# Dependence of the strain normal to the plane of Al5CoCu (Cm) on biaxial strain in the (010) plane, with a search for a set value

Calculations with PET-OMat-S in UPET 0.3.1 serve to establish the biaxial strain in the (010) plane at which Al5CoCu (Cm) attains a strain normal to the plane of -0.4 %, within 0.1 %. The available runs are restricted to the settings -1, -0.5, +0.5 and +1 %.

At +1 %, the first run yields -0.9 %.

As the current value is too low and a crystal that is stretched in a plane usually gets thinner across it, the search moves to +0.5 %. The result there is -0.4 %. The value is within the tolerance of the target, so the search stops here, after two runs in total.